At which thickness of a film with (001) faces does the mean nearest-neighbour distance of InN (rock salt) reach 2.307 Å, within 0.001 Å? Calculations with PET-OMAD-S in UPET 0.3.1 answer this. Runs are possible at 7, 9.3, 11.6 and 13.9 Å and at no other setting.

We start at 11.6 Å. The result is 2.309 Å. Too high so far. To learn which way the value moves, we make a second run at 9.3 Å, which gives 2.307 Å. No more runs are needed, since this result is within the tolerance of the target.